The task is to find the biaxial strain in the (0001) plane at which ZnBeS2 (R3m) has a density of 3.54 g/cm³, to within 0.01 g/cm³. The calculations use PBEsol in Quantum ESPRESSO 7.5. We can only run the calculation at the following settings: -1.6, -0.8, 0, +0.8 and +1.6 %.

We start at 0 % and obtain 3.46 g/cm³. So far the result is too low. We know that stretching a crystal usually lowers its density, and this tells us which side to move to. The next setting is -0.8 %, and it gives 3.50 g/cm³. A straight line through the last two runs reaches the target at about -1.60 %. The nearest setting available is -1.6 %, and it gives 3.54 g/cm³. This is close enough to 3.54 g/cm³, so the search is complete after three runs.